**Tuning the volume per atom of PbS (rock salt) by biaxial strain in the (111) plane**

This section determines the biaxial strain in the (111) plane at which the volume per atom of PbS (rock salt) reaches 25.93 Å³, within 0.04 Å³. The answer is obtained from PET-OMAD-S calculations in UPET 0.3.1. The available runs are restricted to the settings -2, -1, 0, +1 and +2 %.

Starting at -2 %, the calculation returns 25.34 Å³. The last value was too low. Because stretching a crystal usually gives it more volume, the search continued at 0 %, where the value is 25.74 Å³. From the last two runs, a linear estimate puts the target at approximately +1.0 %. The next run is therefore at +1 %, the nearest setting available, and gives 25.92 Å³. The result agrees with the target of 25.93 Å³ within the tolerance, so no further run is needed.